Finding the biaxial strain in the (001) plane at which HfTiW2O8 (Cmm2) reaches a given density

In this exercise we look for the biaxial strain in the (001) plane at which HfTiW2O8 (Cmm2) has a density of 8.51 g/cm³, within 0.01 g/cm³. The calculations are done with PBE in VASP. In this exercise the calculations can be carried out only at the settings -1.5, -0.75, 0, +0.75 and +1.5 %, so the answer must be chosen from among these values.

Our first run is made at 0 %, and it gives 8.57 g/cm³.

At this stage the value is too high. It is known that stretching a crystal usually lowers its density, and so the setting +1.5 % should bring the value closer to the target. The run gives 8.44 g/cm³.

The straight line through the two latest runs meets the target at about +0.69 %. Taking the nearest available setting, +0.75 %, we find 8.51 g/cm³.

The result lies within the tolerance, and the search for 8.51 g/cm³ is complete after three runs.